# Matching a wanted band gap among crystals of two elements

Which of 8 crystals of two elements has a band gap of 1.20 eV, within 0.10 eV? To find out, the band gap is calculated with LDA+U in Elk, one candidate at a time. The structures themselves come from an earlier relaxation with r2SCAN. The mean atomic mass of every candidate is already known and listed below.

```
candidate	mean atomic mass (u)
ZnS (P6_3mc)	48.72
ZnS (zinc blende)	48.72
HgS (zinc blende)	116.33
MgS (zinc blende)	28.18
ZnTe (P6_3mc)	96.49
CdS (zinc blende)	72.23
ZnF2 (fluorite)	34.46
ZnF2 (rutile)	34.46
```

The search is guided by earlier results for crystals of two elements, in which a higher mean atomic mass usually came with a smaller band gap.

For ZnF2 (rutile), the first candidate, the result is 4.16 eV. The value is above the target, so the next choice is ZnTe, with a higher mean atomic mass of 96.49 u, and it gives 1.25 eV. The value lies within the tolerance, which makes this crystal the answer to the search.